A value of the biaxial strain in the (100) plane is sought for which Sr2HfRuO6 (C2/m) has a mean nearest-neighbour distance of 2.1181 Å, within 0.0020 Å. The mean nearest-neighbour distance is calculated with r2SCAN using VASP 6.6.1. Only the settings -2, -1, 0, +1 and +2 % can be used for runs.

A first calculation is made at +2 %, with the result 2.1274 Å. So far the value is too high. It is known that stretching a crystal usually moves its atoms apart, and the search is therefore moved to +1 %, where 2.1187 Å results. Agreement with the target within the tolerance is reached, and the search is closed, two runs having been made.